So for BaO (NiAs type), we're looking for the biaxial strain in the (11-20) plane where the density comes out at 6.172 g/cm³, within 0.006 g/cm³. The runs are CHGNet 0.3.0+D3(BJ), done in the chgnet package. Runs are possible at -2.4, -1.6, -0.8 and 0 %. That's the full list.

Start with 0 %. It comes out at 6.042 g/cm³. Right now we are too low. Here is the physics: stretching a crystal usually lowers its density. That points to -0.8 %. The result is 6.085 g/cm³.

Draw a straight line through the last two runs. It hits the target at about -2.42 %. The nearest setting we can use is -2.4 %. There we get 6.170 g/cm³. Close enough to 6.172 g/cm³. We can stop.